The search covers 13 crystals that contain tungsten. The goal is a volume per atom of 24.9 Å³, within 0.6 Å³. One by one, candidates get an rVV10 calculation in the unnamed code.

The mean atomic mass of every candidate is already known. The table lists it.

```json
[
  {"candidate": "ZnWO4", "structure": "P2/c", "mean atomic mass (u)": 52.20},
  {"candidate": "WSnTe2Se2", "structure": "P3m1", "mean atomic mass (u)": 119.28},
  {"candidate": "Ti2WTe2Se2S2", "structure": "P3m1", "mean atomic mass (u)": 84.09},
  {"candidate": "ZnWO4", "structure": "C2/c", "mean atomic mass (u)": 52.20},
  {"candidate": "VW3Se2S6", "structure": "P3m1", "mean atomic mass (u)": 79.40},
  {"candidate": "Re3WTe4S4", "structure": "P3m1", "mean atomic mass (u)": 115.09},
  {"candidate": "WSnTe4", "structure": "P3m1", "mean atomic mass (u)": 135.49},
  {"candidate": "Ta2W2Te3Se2S3", "structure": "P3m1", "mean atomic mass (u)": 113.88},
  {"candidate": "Hf3WTe4S4", "structure": "P3m1", "mean atomic mass (u)": 113.16},
  {"candidate": "WSnSe2S2", "structure": "P-3m1", "mean atomic mass (u)": 87.44},
  {"candidate": "WMoTe4", "structure": "Cmm2", "mean atomic mass (u)": 131.70},
  {"candidate": "WTe2", "structure": "CdI2 type", "mean atomic mass (u)": 146.35},
  {"candidate": "TiWMo2Te8", "structure": "Pmm2", "mean atomic mass (u)": 120.37}
]
```

For crystals that contain tungsten, earlier results point one way. When the mean atomic mass is higher, the volume per atom is mostly larger too. That helps decide which candidate to try. First up is ZnWO4 (C2/c), with a volume per atom of 12.4 Å³. Too low. WSnTe2Se2 has a higher mean atomic mass, namely 119.28 u, so it comes next. It gives 27.1 Å³. A linear estimate puts the ideal mean atomic mass at about 109.24 u. Among those left, Hf3WTe4S4 is nearest with 113.16 u. It gives 25.0 Å³. That matches the target of 24.9 Å³. The search ends here, after three runs.